Among 11 crystals that contain antimony, one is to be found whose maximum zone-centre phonon frequency without LO shift equals 421 cm⁻¹ within a tolerance of 10 cm⁻¹. The candidates are calculated one after another, with optB88-vdW in CP2K 2026.2. The following values of the volume per atom are available from earlier calculations.

\begin{tabular}{lrr}
\hline
candidate & structure & volume per atom (Å³) \\
\hline
PdSb2 & Pa-3 & 24.6 \\
BiSbTe3 & P2/m & 35.6 \\
Rb3Sb & P6\_3/mmc & 48.9 \\
GaBSb2 & P-4m2 & 24.2 \\
Li3Sb & P6\_3/mmc & 19.9 \\
GaSb & zinc blende & 30.5 \\
BiSbBr6 & R3 & 35.4 \\
GaInSbP & R3m & 28.6 \\
SnBiSbTe4 & R3m & 35.4 \\
GaIn2Sb2As & P3m1 & 32.5 \\
K3Sb & P6\_3/mmc & 42.3 \\
\hline
\end{tabular}

The selection is guided by earlier results for crystals that contain antimony, in which a larger volume per atom mostly accompanies a lower maximum zone-centre phonon frequency without LO shift.

A first calculation is made for PdSb2, giving 175 cm⁻¹. The value lies below the target. A candidate with a smaller volume per atom is therefore needed, and Li3Sb, with 19.9 Å³, is calculated, giving 420 cm⁻¹. This crystal meets the target within the tolerance, and no further candidates are examined after two runs.